### Screening of crystals that contain rubidium for a chosen elastic constant C11

Which of 8 crystals that contain rubidium has an elastic constant C11 of 32.8 GPa, within 3.0 GPa? We calculate elastic constant C11 for one candidate at a time, at the MACE-MPA-0 level with MACE. For each candidate, the mean nearest-neighbour distance from earlier calculations is shown below.

\begin{tabular}{lr}
\hline
candidate & mean nearest-neighbour distance (Å) \\
\hline
RbScZnN2 (P-4m2) & 2.318 \\
RbAuTe2 (P6\_3/mmc) & 3.087 \\
RbLaSi2O6 (P4/mmm) & 2.004 \\
RbBiTe2 (P6\_3/mmc) & 3.318 \\
RbScCdN2 (P-4m2) & 2.422 \\
RbMnF3 (cubic perovskite) & 2.345 \\
Rb2PtH6 (Fm-3m) & 1.963 \\
CsRbICl (P4mm) & 3.430 \\
\hline
\end{tabular}

Guided by earlier results for crystals that contain rubidium, in which a larger mean nearest-neighbour distance mostly accompanies a lower elastic constant C11, the search picks candidates accordingly. The calculation for RbMnF3 comes first and returns 94.1 GPa. Next is RbAuTe2, whose mean nearest-neighbour distance of 3.087 Å is larger. Its result is 31.6 GPa. This crystal is the one sought, and the search ends after two runs.